**Finding the right strain along [010] under uniaxial stress for a target transverse strain in KScCd2F8 (Cm)**

For KScCd2F8 (Cm), I searched for the strain along [010] under uniaxial stress that sets its transverse strain to 0.61 %, within 0.09 %, using PBE in Quantum ESPRESSO. Only the following settings could be computed: -1.5, -0.75, +0.75 and +1.5 %.

The first calculation, at -1.5 %, comes out at 1.12 %. So far the value was too high. It is well established that a crystal that is stretched in one direction usually shrinks across it, so the next setting to try was +0.75 %, and it gave -0.28 %.

Fitting a straight line to the last two runs points to about -0.68 %. The nearest setting, -0.75 %, gives 0.55 %. That is close enough to the target of 0.61 %, so the search ends after three runs.